We seek the biaxial strain in the (001) plane at which InN (zinc blende) has a density of 7.18 g/cm³, to within 0.01 g/cm³. The answer comes from LDA calculations run in VASP. No settings other than -3, -2, -1 and 0 % can be run.

The search begins at 0 %, which yields 7.07 g/cm³. So far the value is too low. The relevant fact is that stretching a crystal usually lowers its density. Accordingly, -2 % is tried next. Its result is 7.17 g/cm³. This result is within the tolerance. No further run is needed.